We search 11 crystals of space group P6/mmm for a volume per atom of 15.98 Å³, within 0.30 Å³, using PW91 calculations in SIESTA, one candidate after another.

The mean atomic mass of each candidate is already known and is listed below:

| candidate | mean atomic mass (u) |
|---|---|
| LaIr5 | 183.3 |
| CaPd5 | 95.4 |
| LaNi5 | 72.1 |
| YP2 | 50.3 |
| LaCo5 | 72.3 |
| YB2 | 36.8 |
| CaCu5 | 59.6 |
| Nb | 92.9 |
| AlB2 | 16.2 |
| LaPt5 | 185.7 |
| Ta | 180.9 |

To pick the next candidate, we use a trend seen in earlier results for crystals of space group P6/mmm: a higher mean atomic mass mostly comes with a larger volume per atom.

We start with YP2. Its volume per atom comes out as 18.95 Å³. That is too high, so the next candidate should have a lower mean atomic mass: AlB2, with 16.2 u. It gives 8.73 Å³. From a linear estimate based on the last two results, the target lies near a mean atomic mass of 40.4 u. We take YB2 (36.8 u) and get 12.12 Å³. No untried candidate has a mean atomic mass between 36.8 u and 50.3 u, which is where the results so far and the search rule place the wanted crystal. With that, the search is over after three runs. The nearest value came from YP2: 18.95 Å³.